At what pressure does the lattice parameter a of SrHfCu2Sb4 (P4mm) come to 4.258 Å, to within 0.004 Å? I looked for it with PBE, run in CP2K. The settings available to me are 0, 2, 4 and 6 GPa, and nothing in between.

At 0 GPa, the first result is 4.331 Å. The current value is too high. The relevant fact here is that pressure usually shortens the lattice parameters. Following it, the next setting is 4 GPa. That run gives 4.277 Å. A linear estimate through the last two runs points to about 5.4 GPa. 6 GPa is the nearest setting available, and it gives 4.255 Å. This is close enough to 4.258 Å. The search ends after three runs.